**Which share of Si replaced by C gives Si (diamond) the wanted volume per atom**

The aim was to find the share of Si replaced by C at which the volume per atom of Si (diamond) reached 17.298 Å³, within 0.700 Å³. Calculations with MEAM in LAMMPS 22 Jul 2025 were used. Runs were possible only at 0, 12.5, 50 and 100 %.

A first calculation at 50 % returned 10.356 Å³. One run below the target left the direction open, so the next was made at 12.5 %. It gave 17.591 Å³. That met the target of 17.298 Å³ within the tolerance, which closed the search.